For Co3Ni4Cu (P3m1), the biaxial strain in the (10-10) plane is sought at which the mean nearest-neighbour distance equals 2.3992 Å, with a tolerance of 0.0030 Å. The values are obtained from calculations with PBEsol in VASP. Calculations can be performed only at the following settings: -3, -2, -1 and 0 %.

The search begins at 0 %, where the result is 2.4355 Å.

It is known that stretching a crystal usually moves its atoms apart. As the value at this stage is too high, the search proceeds to −1 %, which gives 2.4174 Å.

According to a linear estimate from the last two runs, the target lies at about −2.0 %. The calculation is carried out at −2 %, the nearest available setting, and produces 2.3994 Å.

This agrees with the target within the tolerance, so no further calculation is required.